The task is to find a crystal with a bulk modulus of 43.5 GPa, within 0.8 GPa, among 9 crystals of space group Cm that contain sulfur. Each candidate is calculated separately with PBEsol in the unnamed code.

The following table gives the mean nearest-neighbour distance of the candidates. The values come from earlier calculations.

```
candidate      mean nearest-neighbour distance (Å)
Mg2ZnHgTeS3                                  2.424
Zn2SeS                                       2.349
CdCu2SiSeS3                                  2.246
Cd2SeS                                       2.549
Ge3Sn3Te3SeS2                                2.795
Hg2SeS                                       2.574
CdCu2PbTeS3                                  2.380
Zn3Ga3Sb2AsS3                                2.405
Mg2Cd2Se3S                                   2.531
```

Among crystals of space group Cm that contain sulfur, a larger mean nearest-neighbour distance has in earlier results mostly gone together with a lower bulk modulus. The search draws on this tendency.

We begin with Zn3Ga3Sb2AsS3, which gives 62.4 GPa.

Since the value is too high, the next candidate should have a larger mean nearest-neighbour distance. For Hg2SeS (2.574 Å), the result is 54.6 GPa.

The next candidate, Ge3Sn3Te3SeS2, has a larger mean nearest-neighbour distance of 2.795 Å, since the last result was too high. It gives 43.4 GPa.

The tolerance is satisfied. The search ends with this crystal.